The aim here is to find the strain along [001] under uniaxial stress at which LaAlO3 (cubic perovskite) has a minimum direct gap of 3.24 eV to within 0.02 eV. We address this with PBEsol in Quantum ESPRESSO. Runs are available at -3, -2, -1 and 0 % and at no other settings.

Beginning at 0 %, we find 3.56 eV. Because the first run was already at a limit of the range and came out too high, the remaining choices all fall on one side. -2 % was next in line and produced 3.36 eV. Following a straight line through the two most recent runs, we expect the target around -3.2 %. At -3 %, the nearest available setting, we obtain 3.25 eV. That result lies within the tolerance, and no further runs were needed. The search took three runs in total.